The aim was to find, among 9 crystals of space group Pmm2, one whose formation energy is -3.2173 eV/atom to within 0.1000 eV/atom, calculating candidates one after another with PBEsol in the unnamed code. Earlier calculations provide the mean nearest-neighbour distance for the candidates, as summarised in the table.

```
candidate	mean nearest-neighbour distance (Å)
Ni3Au3Sn2	2.66
Co5Ni3Ge4	2.34
In3Ag3SnSb	2.90
AlCu6Si	2.52
SrCaHfTiO6	2.03
BaZr2PbO6	2.18
Ni3Cu3Sn2	2.56
Ni3Ag3Sn2	2.66
CuAu2Pd3Sn2	2.79
```

Among crystals of space group Pmm2, a larger mean nearest-neighbour distance has mostly gone with a higher formation energy in earlier results, and this guides which candidate to try. A first calculation for Ni3Ag3Sn2 yields a formation energy of 0.0163 eV/atom. This is too high, so we turned to a crystal with a smaller mean nearest-neighbour distance: SrCaHfTiO6, whose mean nearest-neighbour distance is 2.03 Å, gives -3.2756 eV/atom. This is within the tolerance, so the crystal sought has been found after two runs.